I want to find, among 11 films with (010) faces, one with an ionisation energy of 4.990 eV, within 0.100 eV. I compute the candidates one after another with PBE in SIESTA 5.4.2. The crystal structures were relaxed beforehand with PBEsol. Known values of the band gap, from earlier calculations, for each candidate:

<table>
<tr><th>candidate</th><th>crystal structure</th><th>film</th><th>band gap (eV)</th></tr>
<tr><td>Al3In2As4P(010)</td><td>Imm2</td><td>8.2 Å</td><td>1.009</td></tr>
<tr><td>AlIn2Cu3O6(010)</td><td>C2/m</td><td>14.2 Å</td><td>0.409</td></tr>
<tr><td>Al2SiGeO7(010)</td><td>Cm</td><td>11.8 Å</td><td>2.825</td></tr>
<tr><td>IrSbTe(010)</td><td>Pca2_1</td><td>12.8 Å</td><td>0.446</td></tr>
<tr><td>YTlBr4(010)</td><td>Cmmm</td><td>5.2 Å</td><td>3.200</td></tr>
<tr><td>MnSbS2Br(010)</td><td>C2/m</td><td>3.8 Å</td><td>1.144</td></tr>
<tr><td>SiGe(010)</td><td>Imm2</td><td>12.9 Å, H-capped</td><td>0.539</td></tr>
<tr><td>Ga2Se3(010)</td><td>Cc</td><td>5.8 Å</td><td>1.442</td></tr>
<tr><td>Ba2Bi2Se3O2(010)</td><td>C2/m</td><td>8.3 Å</td><td>1.543</td></tr>
<tr><td>Li2TaNbO6(010)</td><td>Amm2</td><td>6.6 Å</td><td>3.930</td></tr>
<tr><td>YNbO4(010)</td><td>C2/c</td><td>16.4 Å</td><td>3.249</td></tr>
</table>

I guide the choice by a trend seen in earlier results for films with (010) faces: those with a larger band gap mostly have a higher ionisation energy.

The first candidate is IrSbTe(010), which gives 4.860 eV. Since the result falls short of the target, I choose SiGe(010), with a larger band gap of 0.539 eV. It yields 4.373 eV. The result for SiGe(010) moved away from the target, against the rule of thumb. The band gap is clearly not all that counts. I continue the search. Since the result falls short of the target, I choose MnSbS2Br(010), with a larger band gap of 1.144 eV. It yields 5.368 eV. Linear estimate from the last two results: the target at a band gap near 0.914 eV. The closest remaining candidate is Al3In2As4P(010), with 1.009 eV, and it yields 5.006 eV. This crystal is the one I was looking for, so the search ends here.